For Li2Se (antifluorite), the share of Se replaced by S was varied to bring the electronic permittivity to 4.19, within 0.02. Each run was a PBEsol calculation in Quantum ESPRESSO 7.5. We were able to run the calculations at 0, 25, 50, 75 and 100 % and at no other settings.

The first run, at 100 %, gave 3.96. The value from the first run was too low, and that run had been made at one end of the range of settings. This left only settings on one side, and of these 75 % was run next, giving 4.08. From a straight line through the two most recent runs, the target lay at about 52 %. The next run was made at 50 %, the nearest available setting, and gave 4.20. The run at 50 % gave 4.20, which met the target of 4.19. In total, three runs were needed.